At what biaxial strain in the (111) plane does the volume per atom of NaF (rock salt) come to 12.85 Å³, within 0.03 Å³? The runs below, done with PBE in CP2K 2026.2, answer this. Keep in mind that we can run it at -2, -1, 0, +1 and +2 %, and at no other setting.

I started at 0 %, which gave 13.01 Å³. Up to now the value is too high. It is known that stretching a crystal usually gives it more volume. Following that, the search moves on to -1 %, where the result is 12.84 Å³.

This result is close enough to 12.85 Å³, so no further runs are needed. The search took two runs in total. Interpolating between the runs, exactly 12.85 Å³ would be reached at about -0.94 %.